## Finding a crystal with a chosen Fermi velocity among crystals of two elements

Using GPAW with PBEsol+D3(BJ), I determine which of 8 crystals of two elements has a Fermi velocity of 12.5 ×10⁵ m/s, to within 0.1 ×10⁵ m/s, by calculating one candidate after another. All structures used here had first been relaxed with r2SCAN. The table lists the known mean atomic mass of each candidate.

| candidate | mean atomic mass (u) |
|---|---|
| InAg (R-3m) | 111.34 |
| InAu (P4/mmm) | 155.89 |
| InAg (CsCl type) | 111.34 |
| AgSn (R-3m) | 113.29 |
| LiO (rock salt) | 11.47 |
| AgSn (NiAs type) | 113.29 |
| AgSn (CsCl type) | 113.29 |
| Cu2Ag (P-3m1) | 78.32 |

I guide the choice by a trend seen in earlier results for crystals of two elements: those with a higher mean atomic mass mostly have a higher Fermi velocity.

I begin with InAg (R-3m) and obtain a Fermi velocity of 11.5 ×10⁵ m/s. Since the result falls short of the target, I choose AgSn (R-3m), with a higher mean atomic mass of 113.29 u. It yields 12.5 ×10⁵ m/s. This is the crystal sought. The search is complete.